At what pressure does the mean nearest-neighbour distance of Mn2SeS (P-6m2) come to 2.37 Å, within 0.01 Å? Calculations with PBEsol in Quantum ESPRESSO 7.5 answer this. The available settings are limited to 0, 5, 10, 15 and 20 GPa.

The first run, at 20 GPa, gives 2.27 Å.

Our current value is too low, and pressure usually brings the atoms closer together. The search therefore moves to 15 GPa, which gives 2.29 Å.

From a straight line through the previous two runs, the estimate is about -5.0 GPa. The next run is at 0 GPa, as near to it as we can get, giving 2.49 Å.

The last two runs, joined by a straight line, put the target at roughly 9.0 GPa. At 10 GPa, the closest setting to that, the result is 2.32 Å.

Drawing a straight line through the last two results, we expect the target near 7.1 GPa. We take the closest available setting, 5 GPa, and get 2.38 Å.

This lies within the tolerance around the target of 2.37 Å, and the search stops after five runs.

To close this part, the table below shows each of the runs in turn, in the order they were made.

| pressure (GPa) | mean nearest-neighbour distance (Å) |
|---|---|
| 20 | 2.27 |
| 15 | 2.29 |
| 0 | 2.49 |
| 10 | 2.32 |
| 5 | 2.38 |